This search concerns Zr7HfN8 (C2/m): which share of N replaced by C brings its lattice parameter b to 6.504 Å, within 0.008 Å? Each run is a calculation with PBE in SIESTA. The available settings are limited to 0, 37.5, 62.5, 75 and 100 %, and no runs can be made at other values.

Starting at 62.5 %, the result is 6.602 Å. The value is too high, but a single run does not indicate the direction. A second run at 0 % gives 6.502 Å. Since this is within the tolerance, the search is closed, having taken two runs in total.